### W2SeS3 (P-3m1): biaxial strain in the (0001) plane required for a given mean nearest-neighbour distance

We look for the biaxial strain in the (0001) plane at which W2SeS3 (P-3m1) has a mean nearest-neighbour distance of 2.422 Å, within 0.001 Å. The runs use PBE+D3(BJ) in GPAW. Only the following settings are available for calculation: -1.2, 0, +1.2 and +2.4 %.

A first calculation at 0 % returns 2.430 Å. The last result is too high, and stretching a crystal usually moves its atoms apart. Accordingly, -1.2 % is tried next. It yields 2.422 Å. The deviation from the target 2.422 Å is within the tolerance. The search ends here.